### Searching among crystals that contain oxygen for a chosen band gap

Which of 10 crystals that contain oxygen has a band gap of 1.807 eV, within 0.200 eV? Calculations with G0W0@PBE in VASP, one candidate at a time, can find out. Structural relaxation was done beforehand, with PBE+D3(BJ).

Each candidate comes with a known mean atomic mass, shown in the following table.

| candidate | structure | mean atomic mass (u) |
|---|---|---|
| ZnSnO2 | I4mm | 54.02 |
| LiHO | Cmcm | 7.98 |
| InBrO | Pmmn | 70.24 |
| Bi2Te2O | P4/nmm | 137.83 |
| CdH2O2 | P-3m1 | 29.28 |
| ScGaO3 | P3m1 | 32.54 |
| MgZnH4O4 | P2/m | 15.77 |
| BaO | P4/nmm | 76.66 |
| CrWO6 | Pm | 41.48 |
| MgSnO2 | P4mm | 43.75 |

Guided by earlier results for crystals that contain oxygen, the search relies on the finding that those with a higher mean atomic mass mostly show a smaller band gap. First up is LiHO, with a result of 6.715 eV. Above the target, then. Next in line is BaO, chosen for its higher mean atomic mass of 76.66 u, and it gives 4.635 eV. Since the value is above the target, Bi2Te2O follows, its mean atomic mass of 137.83 u being higher. It returns 0.915 eV. After three runs, the search ends without a match. Judging by the results so far and the rule that steered the search, the crystal being sought should have a mean atomic mass between 76.66 u and 137.83 u, yet none of the untried candidates falls in that range. The nearest result came from Bi2Te2O, at 0.915 eV.